The question was which share of La replaced by Y gave LaAlO3 (cubic perovskite) a volume per atom of 10.787 Å³, within 0.040 Å³. It was answered with calculations using PBEsol in Quantum ESPRESSO. The set of settings at which runs could be made was restricted to 0, 25, 50, 75 and 100 %.

At 50 %, the first run gave 10.362 Å³. As the value fell short of the target and one run could not show the direction, a second run was made at 100 %. It returned 9.961 Å³. The previous step moved away from the target, so the search turned to 0 %, on the other side. This gave 10.763 Å³. This value was accepted as within the tolerance, which ended the search.